Calculations with PET-MAD-S 1.6 in UPET were used to find the biaxial strain in the (0001) plane that brought the in-plane stress of SrCd2As2 (P-3m1) to 2.495 GPa, within 0.300 GPa. The runs were limited to -2.4, -1.2, +1.2 and +2.4 %. No other settings were possible.

The series began at -2.4 %, with a result of -2.811 GPa. Since the value was too low and more stretching needs more tensile stress, the setting was moved to +1.2 %. That run gave 1.218 GPa. A straight line through the last two runs reached the target at about +2.3 %. The nearest available setting was +2.4 %, which gave 2.317 GPa. This result was close enough to the target of 2.495 GPa, within the tolerance, and the search was finished.